### Crystals that contain germanium: search for a given band gap

We searched 9 crystals that contain germanium for one with a band gap of 4.393 eV (within 0.200 eV). Candidates were calculated one after another with HSE06@PBE in GPAW. We did not relax the structures again. They had been relaxed earlier with LDA.

The table below gives the known mean atomic mass of each candidate.

| candidate | structure | mean atomic mass (u) |
|---|---|---|
| Zn2GeSe2S2 | Fmm2 | 60.8 |
| SiGe | zinc blende | 50.4 |
| Ga2Cd3GeO8 | Cm | 48.4 |
| Si2GeN4 | R3m | 26.4 |
| TaAlSiGeO8 | I-4m2 | 36.4 |
| HfSi2Ge3N8 | C2 | 40.3 |
| Ge3N4 | P31c | 39.1 |
| MgGeO3 | R-3 | 29.0 |
| SiGeSnN4 | P2_1/m | 39.4 |

Earlier results had shown that, for crystals that contain germanium, the mean atomic mass and band gap mostly move in opposite directions, a higher mean atomic mass going with a smaller band gap. This informed the choice.

We started with SiGeSnN4, which gave 3.288 eV.

The result fell short of the target, so we went to MgGeO3, whose mean atomic mass of 29.0 u is lower. It gave 6.073 eV.

Joining the last two results by a straight line gave a mean atomic mass of about 35.3 u. We took TaAlSiGeO8, the nearest remaining candidate at 36.4 u, and got 5.830 eV.

Since the result was too high, we chose Ge3N4, with a higher mean atomic mass (39.1 u). Its result was 3.983 eV.

Between 36.4 u and 39.1 u was where the mean atomic mass of the wanted crystal should have been, according to the search rule and the results collected. When the search ended, no candidate left untried had a mean atomic mass in that range. The result nearest to it came from Ge3N4, at 3.983 eV.